The aim is to find, among 12 films with (100) faces, one whose ionisation energy is 7.491 eV within 0.100 eV. Candidates are done one at a time, with PBEsol in CP2K 2026.2. All calculations start from structures relaxed with PBE.

The band gap of each candidate is known from earlier calculations. The table lists it.

```
candidate        crystal structure                    film  band gap (eV)
Mg5ZnO6(100)                  C2/m                  12.8 Å           3.01
Sr2TiSnO6(100)                I4/m                  11.3 Å           2.59
GaAlN2(100)                 Pca2_1                  11.0 Å           2.06
Mg2ClF3(100)                     –  9 Å, Cl at the surface           3.17
AlGa2Sb2As(100)               Imm2                   4.3 Å           0.77
Na2PdAs2(100)                 Cmcm                   6.0 Å           0.21
NaBiSeS(100)                Pmn2_1                   8.4 Å           0.56
AlGa4As5(100)                  I-4                  13.6 Å           0.80
ZrHfO4(100)                   P2_1                   5.1 Å           3.43
Cs2Se3(100)                 Cmc2_1                  12.2 Å           0.84
SrBr2(100)                    Pnma                  17.3 Å           4.14
Al2O3(100)                    C2/m                  17.4 Å           4.09
```

Among films with (100) faces, those with a larger band gap mostly have a higher ionisation energy. Earlier results show this. The search uses it.

1. The first calculation, for Sr2TiSnO6(100), gives 6.384 eV.
2. The result lies below the target. Next is ZrHfO4(100), with a larger band gap of 3.43 eV. It gives 7.431 eV.

This crystal matches the target. The search ends after two runs.